Results of the surface energy search over films with (010) faces

To find which of 15 films with (010) faces reaches a surface energy of 2.25 J/m² (within 0.08 J/m²), I calculated candidates one after the other using PET-OMat-S+D3(BJ) in UPET 0.3.1. From calculations done before, the mean nearest-neighbour distance of each candidate is as follows:

| candidate | crystal structure | film | mean nearest-neighbour distance (Å) |
|---|---|---|---|
| Al4GaSb4As(010) | Cm | 8.7 Å | 2.58 |
| Cd4TeSeS2(010) | Cm | 10.7 Å | 2.57 |
| AlGaIn3As3N2(010) | Cm | 3.9 Å | 2.12 |
| Y2AlGaN4(010) | Cm | 8.7 Å | 1.97 |
| LaAsTe(010) | Pnma | 6.2 Å | 2.91 |
| Al2GaAs3(010) | Imm2 | 18.1 Å | 2.45 |
| GaIn5As6(010) | Cm | 13.0 Å | 2.58 |
| GaInN2(010) | Pmc2_1 | 17.7 Å | 2.00 |
| BaCl2(010) | Pnma | 9.3 Å | 3.05 |
| B5P3N2(010) | Imm2 | 22.2 Å | 1.70 |
| Ge2SiN4(010) | P2_1/m | 6.0 Å | 1.73 |
| HfPdSi(010) | Pnma | 7.7 Å | 2.52 |
| MgSn2O3(010) | P2_1/m | 8.0 Å | 2.08 |
| GaInAsP(010) | Cm | 6.2 Å | 2.45 |
| Al4As3P(010) | Cm | 7.9 Å | 2.39 |

Earlier results for films with (010) faces show that those with a larger mean nearest-neighbour distance mostly have a lower surface energy, so I used that to guide the choice.

GaInAsP(010) came first and gave 0.72 J/m².

To bring the value up, I chose B5P3N2(010), with a smaller mean nearest-neighbour distance of 1.70 Å, and it gave 2.27 J/m².

That matches the target of 2.25 J/m², so the search among the crystals ended here after two runs.